There are 15 single layers. We need one with a work function of 5.082 eV within 0.070 eV. Each candidate is run separately with PBE in CP2K 2026.2.

The candidates and their mean nearest-neighbour distance, as found in earlier calculations, are as follows.

```
candidate,mean nearest-neighbour distance (Å)
WMoS4,2.41
NbWS4,2.43
Ta2PdSe2S4,2.45
TaSbS4,2.50
Nb2PdSe2S4,2.45
Fe2SeS,2.21
TaMoSe2S2,2.48
ReMoSe3S,2.48
TaNbW2S8,2.43
TaInPCl,2.53
TaWSe4,2.57
ReTe2,2.72
NbVS4,2.40
TaNbPdS6,2.42
Hf3TaSe8,2.65
```

Guide for the choice: among single layers, a larger mean nearest-neighbour distance has mostly come with a smaller work function in earlier results.

NbWS4 is calculated first and gives 5.934 eV. Above target. Next candidate: TaWSe4, whose mean nearest-neighbour distance is larger at 2.57 Å. Result: 5.290 eV. A linear estimate puts the target at about 2.62 Å in mean nearest-neighbour distance. The nearest candidate left is Hf3TaSe8, with 2.65 Å. Result: 5.059 eV. The target was 5.082 eV. This crystal meets it, so the search stops.